Finding the shear strain between [110] and [001] at which GaAs (zinc blende) reaches a given band gap

GaAs (zinc blende): which shear strain between [110] and [001] gives a band gap of 1.555 eV, to within 0.005 eV? Calculations with r2SCANh in VASP should answer this. Calculations are limited to the settings 0, +0.75, +1.5 and +2.25 %.

The first calculation, at +1.5 %, comes out at 1.490 eV. Result below target, direction not yet known. A further run at +0.75 % gives 1.525 eV.

A straight line through the last two runs reaches the target at about +0.11 %. Nearest available setting is 0 %, which gives 1.557 eV. Inside the tolerance, so search finished. Total: three runs.

For reference, the full list of runs, in the sequence they were done:

```
strain (%)  band gap (eV)
1.5                 1.490
0.75                1.525
0                   1.557
```